## Search for a given effective electron mass among crystals that contain scandium

Among 13 crystals that contain scandium, one with an effective electron mass of 1.9 mₑ, within 0.1 mₑ, was sought. Candidates were calculated one after another with r2SCAN+rVV10, using VASP. All crystals were taken in structures that had already been relaxed with r2SCAN. The minimum direct gap of each candidate, known from earlier calculations, was as follows.

| candidate | minimum direct gap (eV) |
|---|---|
| ScAlGa2N4 (Pm) | 3.2 |
| ScAlIn2N4 (I-4m2) | 1.7 |
| ScAlGa2N4 (Cmmm) | 1.0 |
| ScInO3 (R32) | 3.7 |
| La2ScAlO6 (P4/mmm) | 3.4 |
| Sc3GaO6 (R3) | 5.0 |
| Mg2ScNbO6 (P4/mmm) | 2.3 |
| Sc3AlInN5 (Cm) | 1.8 |
| LaScAl2O6 (P-3m1) | 4.2 |
| ScInN2 (P3m1) | 1.1 |
| YScIn2N4 (I-4m2) | 1.7 |
| ScAl2In2N5 (I-4m2) | 1.5 |
| La2ScAl3O9 (P-3m1) | 2.6 |

Earlier results for crystals that contain scandium showed that those with a larger minimum direct gap mostly had a larger effective electron mass, and this guided the choice of candidates. The search began with La2ScAl3O9, which gave 0.9 mₑ. Too low. The search moved to a larger minimum direct gap and chose Sc3GaO6, at 5.0 eV, which gave 1.9 mₑ. This crystal matched the target of 1.9 mₑ, and the search was ended after two runs.